### Searching films that contain magnesium for a target band gap

There are 15 films that contain magnesium to choose from. We want one with a band gap of 0.41 eV, give or take 0.10 eV. Each candidate is calculated in turn with PBEsol in VASP 6.6.1. The mean nearest-neighbour distance of every candidate is already known from earlier calculations. Here they are.

```
candidate,crystal structure,film,mean nearest-neighbour distance (Å)
CaMg2(10-10),P6_3/mmc,10.8 Å,3.206
MgZn2S3(11-20),R3m,5.8 Å,2.288
MgZn3CdSe5(11-20),R3m,6.1 Å,2.430
LiMgSb(110),half-Heusler,6.7 Å,2.667
MgSnAs2(110),I-42d,6.5 Å,2.583
MgAlTlSi2(11-20),–,"8 Å, Tl at the surface",2.621
MgCdSnO4(010),–,"10 Å, Mg at the surface",2.051
Mg6CdAu(10-11),–,"7 Å, Au at the surface",2.797
LiMg2Pt(110),Heusler,9.0 Å,2.688
Mg4ZnO5(110),I4/mmm,6.3 Å,2.096
MgSiN2(11-20),P3m1,4.6 Å,1.769
MgZn2SnO4(010),–,"11 Å, Sn at the surface",1.972
MgZn2O3(010),Imm2,14.5 Å,1.939
Mg2ZnHgSe4(010),Cm,4.2 Å,2.448
MgZn2CdS4(010),Cm,5.9 Å,2.319
```

Among films that contain magnesium, a larger mean nearest-neighbour distance mostly goes with a smaller band gap, according to earlier results. The search uses this to pick the next candidate. The first candidate is MgAlTlSi2(11-20). Its band gap comes out at 0.00 eV. The result is below the target. We turn to a crystal with a smaller mean nearest-neighbour distance: Mg2ZnHgSe4(010), at 2.448 Å. Its result is 2.34 eV. A linear estimate puts the ideal mean nearest-neighbour distance at about 2.591 Å. Among those left, MgSnAs2(110) is nearest with 2.583 Å. It gives 0.43 eV. That is close enough to 0.41 eV. The search among the crystals ends here.